Adjusting the volume per atom of Si3Ge (P-4m2) by varying the biaxial strain in the (100) plane

We look for the biaxial strain in the (100) plane that brings the volume per atom of Si3Ge (P-4m2) to 21.01 Å³ within 0.05 Å³, calculating with Tersoff in LAMMPS. Calculations are available only at the following settings: 0, +1.2, +2.4 and +3.6 %.

The first run, at 0 %, gives 20.64 Å³. The value so far is too low. Since stretching a crystal usually gives it more volume, the next run moves to +2.4 %, which gives 21.34 Å³. A straight line through the last two runs reaches the target at about +1.3 %. The nearest available setting is +1.2 %, which gives 20.99 Å³. The result lies close enough to the target of 21.01 Å³, and the search stops after three runs.